Finding the biaxial strain in the (001) plane that gives MnRh (CsCl type) a set mean nearest-neighbour distance

The task is to set the biaxial strain in the (001) plane so that the mean nearest-neighbour distance of MnRh (CsCl type) is 2.640 Å, give or take 0.001 Å. We use PBE calculations in SIESTA. The runs are limited to -2, -1, 0, +1 and +2 %.

The first run is at -2 %. It gives 2.619 Å. It is known that stretching a crystal usually moves its atoms apart. The current value is too low, so the next setting was -1 %. This run gave 2.626 Å. A straight line through the last two runs reaches the target at about +1.0 %. The nearest setting we can use is +1 %. It gives 2.641 Å. So the target of 2.640 Å is met within the tolerance. It took three runs.

Every run from the steps above appears in the table below, with the first run at the top.

```
strain (%)  mean nearest-neighbour distance (Å)
-2                                        2.619
-1                                        2.626
1                                         2.641
```